The aim is to find which of 11 crystals that contain cadmium has an elastic constant C33 of 192.59 GPa, within 6.00 GPa. The elastic constant C33 is calculated for one candidate at a time with SevenNet-l3i5 in SevenNet.

Earlier calculations provide the volume per atom for all candidates, as listed below.

```
candidate	structure	volume per atom (Å³)
Mg4Cd3O7	R-3m	11.3
Cd6Se5S	R3	29.3
Cd5PbSe3S3	P3m1	29.6
CdHg4Te5	I-4m2	36.8
LiDy4MnCd2	R-3m	25.5
Zn2Cd3Te5	R3m	33.6
In2CdGeO6	R3	12.5
Zn2Cd2SeS3	P3m1	24.0
Sr2CdSi2O7	P-42_1m	15.4
Cd4TeSeS2	P3m1	29.5
CdPb2Te3	P-3m1	33.1
```

The choice was guided by earlier results for crystals that contain cadmium, in which a larger volume per atom mostly comes with a lower elastic constant C33.

The search begins with Zn2Cd2SeS3, which gives 107.89 GPa.

Because the result is too low, In2CdGeO6 is calculated next, as its volume per atom of 12.5 Å³ is smaller. It gives 195.59 GPa.

Since the result agrees with 192.59 GPa, this crystal is the one that was looked for.